This entry tracks a search for the biaxial strain in the (100) plane that brings the density of ZrTi7Si8 (Amm2) to 4.647 g/cm³, within 0.005 g/cm³, using PET-OMAD-S calculations in UPET. Bear in mind that we can only look at -2.4, -1.6, -0.8 and 0 %, since those are the settings for which runs can be done here.

At 0 %, the starting point, the result is 4.580 g/cm³. The value so far is too low. Since stretching a crystal usually lowers its density, the next setting to try is −0.8 %, which gives 4.613 g/cm³. From the last two runs, a linear estimate places the target at about −1.62 %. At −1.6 %, the closest available setting, the result is 4.645 g/cm³. That meets the target within the tolerance, which ends the search after three runs.